Screening crystals that contain antimony for a wanted transverse speed of sound

The question here is which of 9 crystals that contain antimony has a transverse speed of sound of 1.9 km/s, within 0.1 km/s. We calculate the transverse speed of sound for one candidate at a time with PET-MAD-S 1.6 in UPET.

The table below gives the mean atomic mass of each candidate, which is known beforehand.

| candidate | structure | mean atomic mass (u) |
|---|---|---|
| Sb4Te4SeS | Pm | 110.85 |
| Al3GaSb3As | Pm | 73.86 |
| In3SbAsP | P3m1 | 95.35 |
| Al3B3Sb5P | P3m1 | 62.76 |
| Al3GaSb2As2 | P3m1 | 68.00 |
| Al2SbAs | R3m | 62.66 |
| Cd2Sn2Sb3P | C2 | 107.31 |
| Zr2SbAs3S12 | Pm | 50.76 |
| Al5Ga2InSb2As6 | Pm | 67.64 |

Earlier results for crystals that contain antimony show that those with a higher mean atomic mass mostly have a lower transverse speed of sound. We use that to pick the next candidate.

The first candidate is Al2SbAs, and its transverse speed of sound comes out as 2.8 km/s. The result is above the target, so we move to a higher mean atomic mass and try In3SbAsP, at 95.35 u. It gives 2.1 km/s. From the last two results, a straight line suggests a mean atomic mass of about 104.69 u. Among the remaining crystals, Cd2Sn2Sb3P with 107.31 u is closest. It gives 1.9 km/s. This is close enough to the target of 1.9 km/s, so the search ends with this crystal after three runs.